### Searching crystals that contain oxygen for a target volume per atom

Among 11 crystals that contain oxygen, we look for one with a volume per atom of 12.570 Å³, within 0.200 Å³. Each candidate is calculated in turn with MACE-MPA-0 in MACE 0.3.16.

The table below gives the known mean atomic mass of every candidate.

```
candidate,structure,mean atomic mass (u)
LaGdCuO4,I4mm,61
LaYV2O6,P4/mmm,43
BaNaCeSbO6,F-43m,52
MgZnCd2S3O,Pm,53
ZnSnO3,R32,46
CaAl2PbO6,P4/mmm,40
La2MgGeO6,P4/mmm,47
WSO6,Cmmm,39
TaSeO,Cmmm,92
Sr2VSbO6,P4/mmm,44
Gd3Sc4InO12,P3m1,48
```

Within crystals that contain oxygen, earlier results link a higher mean atomic mass to a larger volume per atom in most cases. This points the search to the next candidate.

1. For CaAl2PbO6, calculated first, the result is 11.044 Å³.
2. Too low. The next candidate should have a higher mean atomic mass, so we take La2MgGeO6 (47 u). Its result is 11.931 Å³.
3. The last two results, joined by a straight line, reach the target at a mean atomic mass of about 52 u. Next comes BaNaCeSbO6, the closest left at 52 u, which gives 15.235 Å³.
4. Based on a straight line through the last two values, the target lies at a mean atomic mass of approximately 48 u. The closest candidate not yet calculated is Gd3Sc4InO12, at 48 u, and its result is 12.658 Å³.

The search stops here, since this crystal meets the requirement. It took four runs.